### Matching a minimum optical phonon frequency specification within crystals of space group Pm that contain phosphorus

Question: which of 9 crystals of space group Pm that contain phosphorus has a minimum optical phonon frequency of 66.26 cm⁻¹, within 6.00 cm⁻¹? The minimum optical phonon frequency is calculated for one candidate at a time with PET-MAD-S 1.6 in UPET 0.3.1.

Known values of the volume per atom, from earlier calculations, are as follows.

| candidate | volume per atom (Å³) |
|---|---|
| Al4PN3 | 12.50 |
| Ga6Sb3As2P | 25.29 |
| Al4Sb2AsP | 25.34 |
| In8Sb3P5 | 28.95 |
| B8PN7 | 6.56 |
| Al4Ga4SbP7 | 21.34 |
| Al6Sb3As2P | 25.64 |
| In6Sb3As2P | 31.03 |
| Ta4Nb4As3P5 | 16.45 |

Within crystals of space group Pm that contain phosphorus, the volume per atom and the minimum optical phonon frequency have tended to move in opposite directions: those with a larger volume per atom mostly have a lower minimum optical phonon frequency. This informs the choice.

A first calculation for In8Sb3P5 returns 34.79 cm⁻¹. Since the result falls short, Al6Sb3As2P is chosen for its smaller volume per atom of 25.64 Å³. Result: 49.91 cm⁻¹. From the last two results, a linear estimate calls for a volume per atom of roughly 22.06 Å³. Next is Al4Ga4SbP7, with 21.34 Å³, returning 52.70 cm⁻¹. The value is below target. A smaller volume per atom should help, so Ta4Nb4As3P5 (volume per atom 16.45 Å³) was run next and gives 67.09 cm⁻¹. Target of 66.26 cm⁻¹ met. This crystal is the one the search was after.